The question addressed was at which pressure the density of BaNaTiBiO6 (F-43m) attains 6.17 g/cm³, within 0.02 g/cm³. It was answered by CHGNet 0.3.0 calculations performed with the chgnet package. Runs are available at 0, 3, 6 and 12 GPa only.

A first calculation was made at 12 GPa, yielding 6.65 g/cm³. So far the result is too high. It is known that pressure raises the density. Accordingly, 3 GPa is chosen as the next setting, and 6.32 g/cm³ is obtained.

A straight line through the last two runs reaches the target at about −1.1 GPa. The nearest available setting, 0 GPa, was used next and gave 6.17 g/cm³. The tolerance is met, and the search is concluded with three runs in total.

The runs are summarized below in chronological order.

```
pressure (GPa)  density (g/cm³)
12                         6.65
3                          6.32
0                          6.17
```